At which biaxial strain in the (0001) plane does the volume per atom of MgSiAs2 (R-3m) hit 18.90 Å³, within 0.03 Å³? We find out by running PBEsol calculations in VASP 6.6.1. We can run the calculations at 0, +1, +2 and +3 % and at no other settings.

We start at +3 % and get 19.32 Å³. So far the result is too high. We know that stretching a crystal usually gives it more volume, so that points to +1 % as the next setting. It gives 18.91 Å³. Close enough to the target of 18.90 Å³, so we are done after two runs.